# Screening crystals that contain gallium by minimum optical phonon frequency

Goal: a minimum optical phonon frequency of 105.92 cm⁻¹, within 4.00 cm⁻¹, among 12 crystals that contain gallium. Method: PET-OMat-S+D3(BJ) in UPET 0.3.1, applied to one candidate after another. For each candidate, the mean atomic mass is already known:

| candidate | structure | mean atomic mass (u) |
|---|---|---|
| Ga2O3 | R3m | 37 |
| TaGaC2 | P6_3mc | 69 |
| Al2Ga2BP5 | R3m | 36 |
| AlGa2N3 | P-3m1 | 35 |
| Ga3As2N | I-4m2 | 62 |
| GaInS2 | P3m1 | 62 |
| Ga2SeS | P-6m2 | 63 |
| GaInBP3 | P3m1 | 48 |
| Al6GaAs7 | I-4m2 | 54 |
| AlGaCu2Te4 | I-4 | 92 |
| Ga2In3P5 | C2 | 64 |
| AlGaInN3 | C2/m | 42 |

We know something from earlier results. In crystals that contain gallium, the minimum optical phonon frequency is mostly lower when the mean atomic mass is higher. The search uses this.

The first candidate is Al6GaAs7. Its minimum optical phonon frequency comes out as 51.91 cm⁻¹. Too low. The next choice is AlGa2N3, whose mean atomic mass is lower, at 35 u. Its result is 139.00 cm⁻¹. Linear estimate from the last two results: mean atomic mass about 42 u. Closest remaining candidate AlGaInN3 (42 u) gives 108.72 cm⁻¹. The target was 105.92 cm⁻¹. This crystal meets it, so the search stops here.